### Finding the strain along [0001] under uniaxial stress that gives In2Te3 (R-3m) its target uniaxial stress

We want the strain along [0001] under uniaxial stress at which the uniaxial stress of In2Te3 (R-3m) comes to -0.353 GPa, give or take 0.060 GPa. Calculations with r2SCAN+D3(BJ) in the unnamed code should tell us. For this study, runs are limited to -2.4, -1.2, +1.2 and +2.4 %, with nothing in between.

Starting point: +2.4 %, which gives 0.546 GPa. So far the result is too high. We know that more stretching needs more tensile stress, so that points to +1.2 % as the next setting. It gives 0.295 GPa. A straight line through the last two runs reaches the target at about -1.9 %. The nearest available setting is -2.4 %, which gives -0.749 GPa. From the last two runs, a linear estimate lands at about -1.0 %. The closest setting we can use is -1.2 %. Result: -0.346 GPa. The search ends here, since this is within the tolerance. Total: four runs.